The aim is to find the biaxial strain in the (0001) plane at which the density of Pt3Te4 (R-3m) reaches 10.92 g/cm³, to within 0.01 g/cm³. This is determined from calculations with r2SCAN+rVV10 in VASP 6.6.1. Calculations are available only at 0, +1, +2 and +3 %.

A first run at +2 % yields 10.74 g/cm³.

At this stage the result is too low. It is known that stretching a crystal usually lowers its density, so the search moved to 0 %, which gave 10.92 g/cm³.

This meets the target within the tolerance, so the search is complete after two runs.